**Searching among crystals of space group Cm for a given effective electron mass**

Among 13 crystals of space group Cm, we look for one whose effective electron mass is 0.486 mₑ, allowing 0.040 mₑ. Each candidate's effective electron mass is calculated in turn using PBEsol in the unnamed code.

Each candidate has already had its minimum direct gap calculated, and these earlier results are summarised below.

```
candidate	minimum direct gap (eV)
AlGa3As2P2	1.17
Y2ScBN4	1.89
Ga6As5P	0.62
AlGa2BN4	2.81
La5LuO9	3.88
Sc3Ga2InN6	1.41
Y2ScInN4	1.30
Al5Ga3As4P4	0.38
AlIn3AsP3	0.89
MgZn4CdO6	0.73
Sc2In2BN5	0.76
AlGaIn2As3P	0.45
BaZr2PbO6	3.77
```

To decide which candidate to try, we rely on earlier results for crystals of space group Cm, in which those with a larger minimum direct gap mostly also have a larger effective electron mass. Beginning with Ga6As5P, we find an effective electron mass of 0.038 mₑ. The result is too low, so we pick Y2ScBN4, which has a larger minimum direct gap of 1.89 eV. Its calculation gives 1.103 mₑ. The linear estimate from the last two results is a minimum direct gap of roughly 1.15 eV. Among those left, AlGa3As2P2, at 1.17 eV, is nearest, and its calculation gives 0.097 mₑ. Taking the last two results as points on a straight line places the target at a minimum direct gap near 1.45 eV. With 1.41 eV, Sc3Ga2InN6 is the nearest remaining candidate. It gives 0.459 mₑ. This is the crystal we were looking for, so the search ends here after four runs.